For MnNi (CsCl type), the strain along [111] under uniaxial stress is varied until the calculated volume per atom equals 11.51 Å³ within 0.02 Å³. All runs use PBEsol in VASP 6.6.1. Calculations are available only at the settings -4.5, -3, -1.5 and 0 %.

The search begins at 0 %, where the result is 11.82 Å³. The value so far is too high. Since stretching a crystal usually gives it more volume, the next run used -3 %, which gave 11.62 Å³. The last two results, joined by a straight line, point to about -4.6 %. Since the nearest available setting is -4.5 %, the next run is made there. It gives 11.52 Å³. The result falls within the tolerance, which ends the search after three runs.